Calculations with rev-vdW-DF2 in Quantum ESPRESSO are used to determine the share of Pb replaced by Ge at which PbSe (I4/mmm) reaches a mean nearest-neighbour distance of 2.8421 Å, allowing a deviation of 0.0050 Å. Calculations are available only at 0, 25, 50, 75 and 100 %, so the answer can be given only in terms of these settings.

A first calculation at 25 % gives a value of 2.9551 Å. The value lies above the target, but one run alone cannot show which way to go, and a second run at 75 % therefore follows. It gives 2.8308 Å.

Since the target falls between the results at 25 % and 75 %, a setting between them, 50 %, is tried next, giving 2.8432 Å. This falls within the tolerance around the target of 2.8421 Å, so the search closes after three runs.